The aim was to find the biaxial strain in the (0001) plane at which the volume per atom of BP (wurtzite) reached 12.493 Å³, within 0.050 Å³. Calculations with PBE in SIESTA were used to answer this. The workflow allowed runs at -2, -1, 0, +1 and +2 % and at no other settings.

A first calculation was made at +1 %. The result was 12.246 Å³. The current value was too low, and stretching a crystal usually gives it more volume. Accordingly, +2 % was chosen as the next setting. Its run gave 12.478 Å³. The result lay close enough to the target of 12.493 Å³, so the search stopped here.